The question addressed here is which of 12 films with (100) faces that contain arsenic reaches a band gap of 0.59 eV, with a tolerance of 0.06 eV. It is answered by calculating the band gap with r2SCAN in GPAW, candidate by candidate.

For each candidate, the mean nearest-neighbour distance is available from earlier work and appears in the table below.

\begin{tabular}{lrrr}
\hline
candidate & crystal structure & film & mean nearest-neighbour distance (Å) \\
\hline
Al3As2P(100) & I-4m2 & 6.0 Å & 2.39 \\
GaB2As3(100) & Imm2 & 7.2 Å & 2.11 \\
BaCdAsF(100) & P4/nmm & 4.4 Å & 2.59 \\
NbAs2(100) & C2/m & 12.2 Å & 2.62 \\
TaAs(100) & I4\_1md & 6.9 Å & 2.56 \\
AlGa2SbAs2(100) & I-4m2 & 6.2 Å & 2.49 \\
AlGa4As5(100) & Imm2 & 8.1 Å & 2.44 \\
AlIn2As3(100) & I-4m2 & 6.3 Å & 2.55 \\
Al2BAsP2(100) & Imm2 & 9.2 Å & 2.12 \\
Ga2InSbAs2(100) & Imm2 & 8.4 Å & 2.51 \\
CaPd2As2(100) & I4/mmm & 6.4 Å & 2.58 \\
In2AsN(100) & Pmn2\_1 & 3.9 Å & 2.18 \\
\hline
\end{tabular}

For films with (100) faces that contain arsenic, previous results show a tendency for the band gap to be smaller where the mean nearest-neighbour distance is larger. This is used to guide the search. The initial calculation, for AlGa2SbAs2(100), returns 0.26 eV. Too low. The search turns to Al3As2P(100), whose mean nearest-neighbour distance of 2.39 Å is smaller, and finds 0.65 eV. With this result inside the tolerance, the crystal sought has been found after two runs.